Goal: find which of 8 crystals of space group Pm has a lattice parameter a of 6.766 Å, within 0.070 Å. Candidates are calculated one at a time with PBE+D3 in CP2K.

The mean atomic mass of each candidate is already known:

<table>
<tr><th>candidate</th><th>mean atomic mass (u)</th></tr>
<tr><td>AlGaSbP</td><td>62</td></tr>
<tr><td>Ga2In2AsP3</td><td>67</td></tr>
<tr><td>AlGa2InBi2As2</td><td>106</td></tr>
<tr><td>InB3Sb2P2</td><td>57</td></tr>
<tr><td>Sn2Se3S</td><td>84</td></tr>
<tr><td>AlIn5Sb4N2</td><td>93</td></tr>
<tr><td>Al2Ga2Sb2AsP</td><td>68</td></tr>
<tr><td>Si2Ge3Sn2C</td><td>65</td></tr>
</table>

For crystals of space group Pm, earlier results link a higher mean atomic mass mostly to a larger lattice parameter a. The next candidate is chosen accordingly.

Starting with AlGa2InBi2As2, we obtain a lattice parameter a of 7.545 Å. Too high. We move to a lower mean atomic mass and take AlIn5Sb4N2 (93 u), which gives 7.446 Å. Above target. The next candidate, Sn2Se3S, has a lower mean atomic mass of 84 u and gives 6.047 Å. With all three runs done, the search has not reached its target of 6.766 Å. The mean atomic mass sought should fall between 84 u and 93 u, as the results and the search rule indicate, but the untried candidates all lie outside that range. The closest value, 7.446 Å, belongs to AlIn5Sb4N2.